## Finding a crystal with the right elastic constant C11 among crystals of space group P3m1

The question here is which of 9 crystals of space group P3m1 has an elastic constant C11 of 128.1 GPa, within 6.0 GPa. We calculate the elastic constant C11 one candidate at a time with LDA in Quantum ESPRESSO.

Here is the volume per atom for each candidate, known from earlier calculations:

| candidate | volume per atom (Å³) |
|---|---|
| YGaN2 | 14.2 |
| LiBS2 | 14.3 |
| ZnCd2Te2Se | 29.2 |
| ZrSeS | 22.3 |
| AlB2SbP2 | 16.3 |
| Al4Sb3As | 26.9 |
| YScGaN3 | 11.3 |
| BeCd2Te2Se | 27.5 |
| Al3AsP2 | 20.8 |

For crystals of space group P3m1, earlier results suggest that a larger volume per atom mostly goes with a lower elastic constant C11. That tells us which candidate to try.

Our first choice is YScGaN3, and we get 365.5 GPa.

The result exceeds the target, so a larger volume per atom is needed. BeCd2Te2Se has 27.5 Å³ and gives 61.0 GPa.

If we draw a straight line through the last two points, the target sits near a volume per atom of 23.9 Å³. The nearest remaining candidate is ZrSeS, at 22.3 Å³, which gives 129.7 GPa.

So this crystal is the one we wanted, and we are done.